Search over biaxial strain in the (100) plane for a chosen strain normal to the plane of Ti3NbSi4 (Pmmm)

Using PET-MAD-S 1.6 in UPET 0.3.1, I searched for the biaxial strain in the (100) plane at which Ti3NbSi4 (Pmmm) has a strain normal to the plane of -0.63 %, to within 0.10 %. The available runs cover -1.5, -0.75, +0.75 and +1.5 % and nothing in between.

I start at -0.75 % and get 0.55 %. At this point the value was too high, and it is known that a crystal that is stretched in a plane usually gets thinner across it. Following that, I tried +1.5 %, which gave -1.18 %.

A straight line through the last two runs reaches the target at about +0.78 %. The nearest setting available is +0.75 %, which gives -0.62 %. That is close enough, so no further runs were needed.